## Selecting a crystal from crystals of four elements by its density of states near the Fermi level

Which of 11 crystals of four elements has a density of states near the Fermi level of 0.316 states/eV per atom, within 0.020 states/eV per atom? We calculate the density of states near the Fermi level one candidate at a time with PBE in SIESTA. The mean nearest-neighbour distance of each candidate is known from earlier calculations and is listed in the following table.

| candidate | mean nearest-neighbour distance (Å) |
|---|---|
| Ba2NbBiO6 (P4/mmm) | 2.27 |
| Cd2FeAgO4 (P2/m) | 2.16 |
| TiTaAlC (R3m) | 2.33 |
| ZnCoNiSn (P4mm) | 2.59 |
| TiTaAl3Co (Amm2) | 2.70 |
| ScNbFe2Mo2 (Imm2) | 2.64 |
| Zn2CuAuGe2 (R3m) | 2.53 |
| Ti2TaNbSi4 (Pmmm) | 2.59 |
| Ba2TiRuO6 (P4/mmm) | 2.17 |
| KYMo2O6 (P4/mmm) | 2.13 |
| NiPdTeSe (P3m1) | 2.64 |

For crystals of four elements, earlier results indicate that the density of states near the Fermi level is mostly higher where the mean nearest-neighbour distance is larger, and the search made use of this.

The first candidate is ZnCoNiSn, whose density of states near the Fermi level comes out as 0.547 states/eV per atom.

With the result too high, the search moves to TiTaAlC, whose mean nearest-neighbour distance of 2.33 Å is smaller, and obtains 0.325 states/eV per atom.

Since this result lies within the tolerance, the crystal is the one sought, and no further candidates were needed.